In this protocol the pressure is varied until the c-axis product of resistivity and mean free path of YC2 (I4/mmm), calculated with r2SCAN in the unnamed code, matches 7.940 ×10⁻¹⁶ Ω m² within 0.020 ×10⁻¹⁶ Ω m². The setup permits computations at 0, 3, 6 and 12 GPa, and no further settings are included in the series.

A first calculation at 0 GPa gives a value of 8.231 ×10⁻¹⁶ Ω m². The extreme setting used in the first run produced a value that was too high, which leaves only one side of the range open. The run with 3 GPa follows and gives 7.938 ×10⁻¹⁶ Ω m². The run at 3 GPa gives 7.938 ×10⁻¹⁶ Ω m², which is within the tolerance, so the search is complete after two runs.